## A wanted maximum gap near the Fermi level among cobalt-doped crystals

Which of 12 cobalt-doped crystals has a maximum gap near the Fermi level of 2.6 eV, within 0.1 eV? The maximum gap near the Fermi level is calculated with r2SCAN+rVV10 in the unnamed code, one candidate at a time. From previous calculations, the changes in volume per atom of the candidates are:

| candidate | crystal structure | defect | change in volume (%) |
|---|---|---|---|
| Bi2SeO2 | I4/mmm | Co-doped, cell of 25 atoms | −1.21 |
| CdGeP2 | I-42d | Co-doped, cell of 32 atoms | −1.57 |
| GaInO3 | P6_3/mmc | Co-doped, cell of 40 atoms | 0.12 |
| ZnGa2O4 | spinel | Co-doped, cell of 28 atoms | −1.18 |
| AlAgO2 | P6_3/mmc | Co-doped, cell of 32 atoms | −0.22 |
| GaP | zinc blende | Co-doped, cell of 54 atoms | −0.62 |
| LiTaO3 | R3c | Co-doped, cell of 40 atoms | −1.36 |
| CuHClF | R3m | Co-doped, −1% biaxial strain in the (0001) plane, cell of 32 atoms | −1.57 |
| Mg2Al3GaO8 | R-3m | Co-doped, cell of 28 atoms | −0.05 |
| SiN2 | Pa-3 | Co-doped, cell of 48 atoms | 0.35 |
| Sb2Te3 | R-3m | Co-doped, cell of 35 atoms | −2.20 |
| YCuO2 | R-3m | Co-doped, cell of 28 atoms | 0.12 |

To choose among the candidates, we use what earlier results show for cobalt-doped crystals: a larger change in volume per atom mostly comes with a larger maximum gap near the Fermi level. Candidate 1 is Co-doped LiTaO3. The calculation gives 1.2 eV. That is below the target, so the next candidate has a larger change in volume per atom: Co-doped Mg2Al3GaO8, at −0.05 %. It gives 2.4 eV. Below the target. Next is Co-doped GaInO3, with a change in volume per atom of 0.12 %, which is larger. The calculation gives 0.7 eV. Against expectation, the result for Co-doped GaInO3 is further off. So more than the change in volume per atom matters, and we keep searching. Since the value lies below the target, we take Co-doped SiN2, whose change in volume per atom is larger at 0.35 %. Its result is 2.6 eV. Since this lies within the tolerance, the search ends with this crystal.